# Screening films that contain gallium for a target band gap

Calculations with r2SCAN in VASP 6.6.1 are made one candidate at a time to find which of 9 films that contain gallium has a band gap of 1.42 eV, within 0.07 eV. The table lists the mean nearest-neighbour distance of the candidates, as obtained in earlier calculations.

| candidate | crystal structure | film | mean nearest-neighbour distance (Å) |
|---|---|---|---|
| GaIn2Te2Se(11-20) | P3m1 | 4.2 Å | 2.74 |
| Ga6SbAs5(10-10) | P31m | 18.2 Å | 2.46 |
| Ga2In3P5(100) | C2 | 13.5 Å | 2.43 |
| Ga2AsN(100) | Pmn2_1 | 3.6 Å | 1.99 |
| Ga4InP5(010) | Cm | 7.8 Å | 2.35 |
| GaAlSb2(010) | Pmc2_1 | 15.0 Å | 2.65 |
| GaInTeS2(010) | Imm2 | 15.0 Å | 2.41 |
| GaB2N3(100) | Imm2 | 8.2 Å | 1.59 |
| Al2GaAs3(11-20) | P3m1 | 6.0 Å | 2.44 |

In earlier results for films that contain gallium, the band gap is mostly smaller when the mean nearest-neighbour distance is larger. This relation is used to select the next candidate. First, GaB2N3(100) is calculated. Its band gap is 2.56 eV. The result is too high. The next candidate, Ga2AsN(100), has a larger mean nearest-neighbour distance (1.99 Å) and gives 2.40 eV. With the result too high, the search turns to a larger mean nearest-neighbour distance. Ga2In3P5(100), with 2.43 Å, gives 1.43 eV. This matches the target within the tolerance, so this crystal is the one sought.